# Crystals of four elements: a search by band gap

The task is to find, among 11 crystals of four elements, a crystal whose band gap is 2.57 eV within 0.10 eV. I run optB86b-vdW in VASP 6.6.1 for one candidate after another. Before these calculations, I relaxed the crystal structures with a different method, LDA. For each candidate I already have the mean atomic mass, shown in the table below.

| candidate | mean atomic mass (u) |
|---|---|
| Nb2W3C2N3 (Pm) | 80.34 |
| Sr3ZrTi2O9 (P-3m1) | 39.59 |
| Sr3Ti2PbO9 (P-3m1) | 47.32 |
| HfSiGe2O8 (Cmm2) | 39.99 |
| Nb2Si3Sn2C3 (R3m) | 54.35 |
| CsBa2PI2 (P-6m2) | 115.39 |
| Hf3W3C5N (P31m) | 96.75 |
| Hf3W3C2N4 (P321) | 97.25 |
| ZrSiGe2O8 (Cmm2) | 32.71 |
| Sr3HfTi2O9 (P-3m1) | 45.41 |
| Ta2W3C2N3 (Pm) | 97.95 |

For crystals of four elements, a higher mean atomic mass has mostly gone with a smaller band gap in earlier results, and this guides my choice.

For Nb2Si3Sn2C3, the first candidate, I get a band gap of 0.00 eV. I need a higher value, so I go to a crystal with a lower mean atomic mass. For ZrSiGe2O8, with 32.71 u, I get 2.57 eV. That fits 2.57 eV within the tolerance, and the search ends after two runs.